Finding the biaxial strain in the (001) plane that gives Cu2SiS3 (Cmc2_1) the wanted band gap

Using the unnamed code with PBEsol, I looked for the biaxial strain in the (001) plane at which the band gap of Cu2SiS3 (Cmc2_1) came to 0.98 eV, allowing a deviation of 0.01 eV. The set of settings open to calculation was -3, -2, -1 and 0 %, and nothing else.

At 0 %, the first result was 1.21 eV. The result from the first run, made at an end setting, was too high. Because no setting existed past that end, the search could only continue in one direction, and -2 % gave 1.07 eV. The last two runs, joined by a straight line, pointed to about -3.3 %. The closest setting I could use was -3 %, and it gave 0.99 eV. Since that was close enough to 0.98 eV, no further runs were needed.

Here are all the runs described above, in the order I ran them:

| strain (%) | band gap (eV) |
|---|---|
| 0 | 1.21 |
| -2 | 1.07 |
| -3 | 0.99 |